Goal: find the pressure that brings the effective hole mass of KI (rock salt) to 0.88 mₑ, give or take 0.02 mₑ. Method: r2SCAN, code: VASP 6.6.1. Runs are possible only at 0, 1.5, 3 and 4.5 GPa.

A first calculation at 4.5 GPa yields 0.81 mₑ.

Because the first run already used an extreme setting and its value was too low, the search can only move in one direction. We tried 3 GPa next, which gives 0.87 mₑ. That is within the tolerance, so the search ends here.